The task is to find, among 10 crystals that contain phosphorus, a crystal whose band gap is 3.979 eV within 0.200 eV. Calculations with PBEsol in GPAW treat one candidate after another. Below, the mean atomic mass is listed for each candidate. These values are already known.

```
candidate             mean atomic mass (u)
NbAsP (Cm)                            66.3
Ga2InP3 (R3)                          57.9
CaMgSnPBr3 (Pmmm)                     64.8
In2PN (R3m)                           68.7
Al2In2As3P (Fmm2)                     67.4
TlPF6 (R-3m)                          43.7
Na2PNO6 (Pm)                          18.7
BaSrP2O6 (Cm)                         38.3
CdP4 (P4_12_12)                       47.3
RbK2Ti3P3Br6 (P-62m)                  58.6
```

The choice of candidate follows a pattern seen earlier for crystals that contain phosphorus. Where the mean atomic mass is higher, the band gap is mostly smaller. Starting with TlPF6, we obtain a band gap of 5.799 eV. Too high. The next candidate should have a higher mean atomic mass, so we take RbK2Ti3P3Br6 (58.6 u). Its result is 0.000 eV. Based on a straight line through the last two values, the target lies at a mean atomic mass of approximately 48.4 u. The closest candidate not yet calculated is CdP4, at 47.3 u, and its result is 0.934 eV. No crystal meeting the condition was found in three runs. Taken together with the guiding rule, the results narrow the wanted mean atomic mass to the interval between 43.7 u and 47.3 u. The untried candidates all lie outside it, so the search ends. The closest value obtained was 5.799 eV, for TlPF6.